Our question concerns BaTe (rock salt): which biaxial strain in the (110) plane yields a strain normal to the plane of -0.8 % within 0.2 %? We proceed by running PET-OMat-S+D3(BJ) calculations in UPET. Calculations are available only at -2, -1, +1 and +2 %, so the answer has to be one of these settings.

A first calculation at -1 % yields 0.7 %. +1 % is the next choice: the value is too high, and a crystal that is stretched in a plane usually gets thinner across it. It yields -0.8 %. The result is therefore acceptable and no further runs are needed.